### A search of films with (10-10) faces for a given ionisation energy

Which of 13 films with (10-10) faces has an ionisation energy of 4.569 eV, within 0.050 eV? The ionisation energy is calculated for one candidate at a time with PBE in GPAW.

Earlier calculations give the band gap for every candidate, as the following table shows.

```
candidate	crystal structure	film	band gap (eV)
RbMnBr3(10-10)	P6_3/mmc	19.8 Å	1.2
Zn3Te2Se(10-10)	–	11 Å, Se at the surface	1.4
ZnTe(10-10)	–	11 Å, Te at the surface	1.6
BaLiBi(10-10)	P-62m	14.5 Å	0.5
AlSb(10-10)	wurtzite	7.6 Å	1.1
MgTe(10-10)	wurtzite	8.0 Å	2.5
MgCd2Se3(10-10)	P6_3mc	11.3 Å	1.4
GaN(10-10)	wurtzite	5.6 Å	1.9
ZnS(10-10)	P6_3mc	4.4 Å	0.7
CsTlI2(10-10)	P-3m1	4.5 Å	2.7
Ca2PbF6(10-10)	P-3m1	3.5 Å	4.0
GaAlN2(10-10)	R-3m	3.4 Å	0.2
CdTe(10-10)	P3_221	13.3 Å	1.0
```

Among films with (10-10) faces, a larger band gap has mostly gone together with a higher ionisation energy in earlier results. The search uses this as a guide.

1. The first run is for ZnTe(10-10) and gives 5.224 eV.
2. The value is too high. We move to a smaller band gap and take CdTe(10-10) (1.0 eV), which gives 4.575 eV.

The result matches the target of 4.569 eV within the tolerance, and this crystal is the one sought. The search ends after two runs.